### Finding a crystal with a target longitudinal speed of sound among crystals of four elements

Which of 11 crystals of four elements has a longitudinal speed of sound of 6.31 km/s, within 0.09 km/s? We calculate the longitudinal speed of sound one candidate at a time with MACE-MPA-0 in MACE 0.3.16. The following table gives the known mean atomic mass for all candidates.

```
candidate	structure	mean atomic mass (u)
Ti2VCrC4	C2/m	30.8
Cs2SiAsP	Ima2	80.0
Ba3Zr2SnO9	P-3m1	57.1
Hf2SiSnO8	P-1	52.6
Na2ZrMoO6	R3	32.9
CrFeCoNi	Pmm2	56.4
TiTaRuW	F-43m	128.4
TiPtRu2Si4	Pm	69.7
LaIn2BO6	R32	47.5
Zn5CdSe4S2	R3	68.3
K4Zn3CdO6	P1	40.1
```

In earlier results for crystals of four elements, the mean atomic mass and the longitudinal speed of sound mostly moved in opposite directions, with a higher mean atomic mass matching a lower longitudinal speed of sound. This informs which candidate comes next. The calculation for Cs2SiAsP, the first candidate, yields a longitudinal speed of sound of 2.85 km/s. To raise the value, the next candidate has a lower mean atomic mass. This is Na2ZrMoO6 at 32.9 u, giving 6.34 km/s. This is within the tolerance, so this crystal is the one sought.